This section finds the share of P replaced by Sb that gives GaP (wurtzite) a lattice parameter c of 7.1016 Å, within 0.0400 Å. All runs used r2SCAN as implemented in VASP. Only 0, 25, 50, 87.5 and 100 % are available as settings for the runs.

We started at 50 %. This gives 6.7243 Å. The value falls short of the target. A second run at 0 % gives 6.3349 Å. From a straight line through the last two results, the target lies at about 98 %. At 100 %, the closest setting, the value is 7.1277 Å. The target was 7.1016 Å, and this result is within the tolerance. The search ended after three runs.